To find the thickness of a hydrogen-capped film with (111) faces at which the ionisation energy of C (diamond) comes to 3.595 eV (within 0.030 eV), I ran PBE calculations in GPAW. Before these runs, all structures were relaxed with PBEsol. As for the grid, it covers 4.1, 8.2, 12.3 and 16.4 Å and nothing in between, since no other settings could be run.

Starting at 4.1 Å, the result is 4.042 eV.

With the first run at the end of the range already too high, the search could only move one way. Running 12.3 Å gave 3.435 eV.

The runs at 4.1 Å and 12.3 Å fall on either side of the target. Going to 8.2 Å, between the two, gives 3.589 eV.

With that, the target is met within tolerance and no further runs are needed.